The density of GaBP2 (P3m1) was calculated with Quantum ESPRESSO 7.5 at the PBEsol level for several values of the biaxial strain in the (0001) plane, until a value of 3.874 g/cm³ was reached within 0.010 g/cm³. Runs can be performed only at the settings -2, -1, 0, +1 and +2 %, and no intermediate values are accessible.

A value of 3.804 g/cm³ resulted from the initial run at 0 %.

The value obtained so far was too low. Since stretching a crystal usually lowers its density, the search moved to −1 %, which gave 3.870 g/cm³.

This result agrees with the target within the tolerance, so that no further runs were required.